At what biaxial strain in the (001) plane does CoPtIrRuSi8 (Pmm2) reach a density of 7.211 g/cm³, to within 0.010 g/cm³? Calculations with PBE in the unnamed plane-wave code can settle this. For this one, runs can be done at -2.4, -1.2, 0, +1.2 and +2.4 % and nowhere in between.

Starting at 0 %, the run gives 7.153 g/cm³.

The value so far is too low. Since stretching a crystal usually lowers its density, the next setting to try is -2.4 %, and that gives 7.243 g/cm³.

Fitting a straight line to the last two runs suggests -1.5 %. The closest setting on offer is -1.2 %, and the result is 7.189 g/cm³.

So the search finishes without a setting that works. The target 7.211 g/cm³ lies between the values for the adjacent settings -2.4 % and -1.2 %, and neither is within tolerance. -1.2 % is the nearer of the two at 7.189 g/cm³. Drawing a straight line between them gives an estimate of about -1.7 %.